Finding the pressure at which W3Si5Ge (Fmm2) reaches a target density

The question: at which pressure does the density of W3Si5Ge (Fmm2) reach 10.458 g/cm³, within 0.030 g/cm³? We answer it with PBE calculations in VASP. Only 0, 4, 8, 12 and 16 GPa can be used as settings.

The first run is at 0 GPa. It gives 10.099 g/cm³. We try 4 GPa next, because the value is too low and pressure raises the density. The run gives 10.286 g/cm³. The linear estimate from the last two runs is about 7.7 GPa. We take 8 GPa, the closest available setting. The result is 10.462 g/cm³. This is within the tolerance. The search ends after three runs.